Locating the pressure that yields a desired lattice parameter a for YSn3 (Fm-3m)

We determine the pressure at which YSn3 (Fm-3m) attains a lattice parameter a of 7.4626 Å to within 0.0080 Å, using PBEsol in the unnamed plane-wave code. No setting other than 0, 1, 2 and 3 GPa can be sampled.

The first run, at 0 GPa, gives 7.5254 Å. 1 GPa is chosen next because the value is too high and pressure usually shortens the lattice parameters. This run gives 7.4849 Å. Drawing a straight line through the last two results points to about 1.6 GPa. The run at 2 GPa, closest to this, gives 7.4469 Å. No available setting meets the tolerance. The target 7.4626 Å falls between the results for 1 GPa and 2 GPa, of which 2 GPa comes closest at 7.4469 Å, and a straight line between them reaches the target near 1.6 GPa.